**Target minimum direct gap for SrTiO3 (cubic perovskite): a scan over isotropic strain**

The target is a minimum direct gap of 2.31 eV for SrTiO3 (cubic perovskite), with a tolerance of 0.01 eV. The setting varied is the isotropic strain. Each run uses PBE in the unnamed plane-wave code. Runs were possible only at the settings -3, -2.4, -1.8, -1.2 and 0 %.

We begin at 0 %. The result is 2.20 eV. Since the first setting lies at one end of the range, a result that is too low leaves only one side open. The search moves to -1.2 %. This run gives 2.25 eV. Fitting a straight line to the last two runs points to about -2.64 %. We take -2.4 % as the nearest option. The result is 2.29 eV. A linear estimate from the last two points puts the target near -3.00 %. We run at -3 %, the closest setting available. The result is 2.31 eV. This is close enough to the target value of 2.31 eV. The search therefore ends.